Candidates from 8 crystals with the zinc-blende structure are calculated one by one with AM05 in SIESTA 5.4.2 until one has a shear modulus of 27.0 GPa within 2.0 GPa.

The table lists the volume per atom of each candidate from previous calculations.

| candidate | volume per atom (Å³) |
|---|---|
| InSb | 35.4 |
| CuBr | 22.7 |
| GaP | 20.5 |
| InN | 15.9 |
| InAs | 28.9 |
| BP | 11.8 |
| AlP | 20.7 |
| AgBr | 30.3 |

Earlier results for crystals with the zinc-blende structure show that those with a larger volume per atom mostly have a lower shear modulus, which guides the choice.

InSb comes first and gives 21.4 GPa. Since the result is too low, we turn to a smaller volume per atom and take InAs (28.9 Å³). It gives 26.5 GPa. The search therefore ends here, with this crystal as the one sought.